Finding the biaxial strain in the (001) plane that gives Nb2AsP (Imm2) the wanted mean nearest-neighbour distance

The goal is a mean nearest-neighbour distance of 2.5673 Å for Nb2AsP (Imm2), within 0.0010 Å. We change the biaxial strain in the (001) plane and calculate the mean nearest-neighbour distance with MACE-MPA-0, using MACE 0.3.16. Pick the setting from this list: -0.8, 0, +0.8 and +1.6 %. Other values cannot be run.

First we calculate at 0 %. This gives 2.5494 Å.

With +0.8 % we get 2.5582 Å. We chose this setting because the last value was too low and stretching a crystal usually moves its atoms apart.

A straight line through the last two runs reaches the target at about +1.63 %. The nearest available setting is +1.6 %. It gives 2.5672 Å.

That meets the target of 2.5673 Å. No more runs are needed.